Exercise: which of 10 elemental crystals has a transverse speed of sound of 3.41 km/s, within 0.07 km/s? The transverse speed of sound is calculated with LAK in VASP, one candidate at a time.

Below, volume per atom for each candidate, taken from earlier calculations.

| candidate | structure | volume per atom (Å³) |
|---|---|---|
| Au | fcc | 19.25 |
| Sn | diamond | 38.07 |
| Ni | fcc | 11.16 |
| Mo | bcc | 16.33 |
| Cr | bcc | 11.73 |
| Ru | fcc | 14.14 |
| Ti | fcc | 18.20 |
| Rh | fcc | 14.50 |
| Ge | diamond | 24.29 |
| Ta | bcc | 19.01 |

Earlier results for elemental crystals show volume per atom and transverse speed of sound mostly moving in opposite directions: a larger volume per atom, a lower transverse speed of sound. The next candidate is chosen accordingly. Calculating Ti first yields a transverse speed of sound of 3.15 km/s. Too low, so the next pick has a smaller volume per atom: Mo, 16.33 Å³, giving 3.44 km/s. This is the one looked for. It agrees with 3.41 km/s within the tolerance.